Screening crystals of space group Pnnm for a prescribed bulk modulus

The question to be answered is which of 12 crystals of space group Pnnm has a bulk modulus of 151 GPa, within 6 GPa. The bulk modulus is calculated for one candidate at a time with PET-OMAD-S in UPET. Earlier calculations provide the volume per atom for every candidate, as given in the following table.

```
candidate  volume per atom (Å³)
RuP2                     14.284
FeSe2                    15.885
InS                      23.061
LiAgS2                   17.540
FeP2                     12.303
RuSe2                    17.922
InSe                     25.593
RuSb2                    20.997
CdCl2                    24.423
OsAs2                    16.887
RuAs2                    16.611
FeTe2                    20.615
```

Among crystals of space group Pnnm, a larger volume per atom has mostly been found to go with a lower bulk modulus. The choice of candidates is guided accordingly. The first candidate chosen is RuSe2. Its bulk modulus is calculated as 134 GPa. Since the result falls short of the target, the next candidate should have a smaller volume per atom. RuAs2 is chosen (16.611 Å³), and 149 GPa is obtained. This crystal meets the target within the tolerance, and no further candidates are examined after two runs.